HSE06@PBE calculations in GPAW are used to find the biaxial strain in the (0001) plane at which B2SbP (R3m) has a band gap of 0.936 eV, to within 0.010 eV. Before the calculations, each structure was relaxed using PBEsol. Only the settings 0, +1, +2 and +3 % are open for runs.

First run at +2 %: 1.091 eV. Too high. One run does not show which way to go, so a second run is made at +3 %: 1.135 eV.

Wrong direction. Next run on the other side, at +1 %: 1.027 eV. On a straight line through the last two runs, the target falls at about -0.7 %. The run at 0 %, closest to that, gives 0.942 eV. That lies close enough to the target of 0.936 eV, and the search stops here after four runs.